Picking out one of the crystals of four elements by its estimated Vickers hardness

The task is to pick, from 13 crystals of four elements, one with an estimated Vickers hardness of 5.0 GPa, allowing 0.2 GPa either way. The estimated Vickers hardness of each candidate is calculated with PET-OMat-S in UPET 0.3.1, one at a time. We begin with what earlier calculations tell us: the bulk modulus of every candidate, shown in the table below.

```
candidate	structure	bulk modulus (GPa)
Al2InSbAs2	Imm2	54.3
Al2GaBN4	I-4	215.8
Al6Sb3AsP2	Pmm2	59.7
Ga4In2As3P3	Cm	61.3
Ga2In2SbAs3	R3m	46.7
Al2In2As3P	Pmm2	59.8
In8SbAs2P5	R3m	51.0
In4SbAsP2	Amm2	47.7
Ga4In2AsN5	Cm	116.8
Al2BAsP2	I-4m2	92.6
In4Sb2PN	Pmm2	51.9
Si4Ge4SnC	R3m	70.6
Al2BAs2P	P3m1	83.8
```

Our choice was guided by earlier results for crystals of four elements, which show that those with a higher bulk modulus mostly also have a higher estimated Vickers hardness. The calculation for Al2BAs2P, the first candidate, gives 7.6 GPa. We need to bring the value down, so the next crystal should have a lower bulk modulus. We pick Al6Sb3AsP2 (59.7 GPa) and get 5.2 GPa. That matches the target of 5.0 GPa, and so this crystal is the one sought. The search took two runs in total.